## Finding the right Debye temperature among crystals of two elements

Here we search 13 crystals of two elements for a Debye temperature of 247 K. The tolerance is 9 K. We calculate one candidate after the other with WC in SIESTA.

The table below lists the volume per atom for every candidate, taken from earlier calculations.

```
candidate           volume per atom (Å³)
CuO (P4_2/mmc)                    10.736
NbZn3 (Cu3Au type)                14.457
YAg (CsCl type)                   22.812
CaTl (CsCl type)                  28.415
FeSi (P2_13)                      10.768
CdS (wurtzite)                    24.482
Li2Pt (P6/mmm)                    13.379
NaGe2 (CdI2 type)                 23.758
ZnO (zinc blende)                 11.823
NiO (P4_2/mmc)                     9.573
ZnAg3 (Cu3Au type)                16.090
Pt3Ru (Cu3Au type)                14.682
MgS (wurtzite)                    23.067
```

Earlier results for crystals of two elements show that those with a larger volume per atom mostly have a lower Debye temperature. We use this to guide the choice.

1. First candidate: CaTl. Its Debye temperature is 177 K.
2. This is too low, so we go to a crystal with a smaller volume per atom. That is CdS, with 24.482 Å³. Its result is 214 K.
3. The linear estimate from the last two results is a volume per atom of about 20.974 Å³. YAg, at 22.812 Å³, is the nearest one left. Its result is 251 K.

It meets the target within the tolerance. We have found our crystal.